We look for the crystal among 9 crystals that contain lithium whose electronic permittivity is 2.759, within 0.200, and calculate the electronic permittivity of one candidate at a time with LDA in Quantum ESPRESSO 7.5. We take the geometries from an earlier relaxation with PBE. The following table reports the band gap of each candidate as known from earlier calculations.

\begin{tabular}{lr}
\hline
candidate & band gap (eV) \\
\hline
Li2HfN2 (P-3m1) & 1.8 \\
Li2O (antifluorite) & 4.8 \\
Li2PdO2 (Immm) & 1.1 \\
LiNbO2 (P6\_3/mmc) & 1.6 \\
Li2ZrN2 (P-3m1) & 1.6 \\
LiBr (wurtzite) & 4.5 \\
Na3LiH4 (Pm-3m) & 3.3 \\
LiI (wurtzite) & 4.1 \\
Li4SO (P4/mmm) & 2.6 \\
\hline
\end{tabular}

The search draws on a trend among crystals that contain lithium: in earlier results, those with a larger band gap mostly show a lower electronic permittivity.

The search starts with LiI, whose electronic permittivity comes out at 3.211. That is too high, so the next candidate has a larger band gap: LiBr, at 4.5 eV. It gives 2.808. This matches the target of 2.759, and the search stops after two runs.